We want the electron affinity of AlAgCl4 (C2/m) to come to 3.76 eV, give or take 0.02 eV, and we look for the number of layers that does this. Each run is a rev-vdW-DF2 calculation in VASP. Before these calculations, the structures had been relaxed with PBE+D3(BJ), which is not the method used for the values here. Keep in mind that runs are possible only at 1, 2, 3 and 4 layers.

Our first calculation is at 1 layer. It gives 3.46 eV. With the first run at one end of the range giving too low a value, the search can only continue toward the other end. The next step is 3 layers, which yields 3.77 eV. The target is met at 3 layers, where the result is 3.77 eV. In all we needed two runs.